At which biaxial strain in the (001) plane does the volume per atom of Ba2SrTi3O9 (P4mm) reach 12.668 Å³, within 0.020 Å³? This section answers the question with PBEsol calculations in VASP. Calculations are available only at 0, +0.8, +1.6 and +2.4 %.

The search starts at 0 %, where the result is 12.373 Å³. So far the value is too low. It is known that stretching a crystal usually gives it more volume. The next run accordingly used +1.6 % and obtained 12.567 Å³.

From a linear estimate through the last two points, the target lies at about +2.43 %. The next run therefore uses +2.4 % and gives 12.675 Å³. This meets the target 12.668 Å³ within the tolerance, and no further run is needed.